Which thickness of a hydrogen-capped film with (110) faces gives SiGe (zinc blende) a minimum direct gap of 1.32 eV, to within 0.06 eV? Runs with r2SCAN in VASP 6.6.1 settle the question. For this task, you pick your runs from 3.9, 5.9, 7.8 and 9.8 Å and from nothing else.

Run one uses 7.8 Å and returns 1.48 eV. That is too high, and one run does not show which way to go, so the second run uses 5.9 Å. It gives 1.78 eV. Since the result moved away from the target, you go the other way to 9.8 Å. The result is 1.31 eV. The value is within the tolerance, and the search ends after three runs.